## Step by step: reaching a chosen band gap in BN (P6_3/mmc) by changing the strain along [0001] under uniaxial stress

We want to find the strain along [0001] under uniaxial stress at which BN (P6_3/mmc) has a band gap of 3.528 eV, allowing 0.010 eV either way. Each run is a calculation with LDA in Quantum ESPRESSO. Runs are available at 0, +1, +2 and +3 % and at no other settings.

Our starting point is +3 %, which gives 3.554 eV. The value from the first run, made at the end of the range, is too high. The remaining settings all lie on one side, so +2 % comes next. It yields 3.504 eV. This search does not succeed. The neighbouring settings +2 % and +3 % give results on either side of the target of 3.528 eV, but both are outside the tolerance. The closer result belongs to +2 %, at 3.504 eV. Joining the two results with a straight line, we would expect the target at about +2.5 %.